This search looks for the biaxial strain in the (001) plane that brings the band gap of MgF2 (rutile) to 11.553 eV within 0.010 eV. All runs use G0W0@PBE in ABINIT 10.8.3. Before these calculations, all structures were relaxed with PBEsol. The available settings were limited to -3.6, -2.4, -1.2 and 0 %.

Starting at −3.6 %, the calculation gives 11.637 eV. With the first setting already at the limit of the range and its result too high, every remaining candidate lies on one side. Next in line is −2.4 %, with a result of 11.557 eV. This is within the tolerance, and the search ends after two runs.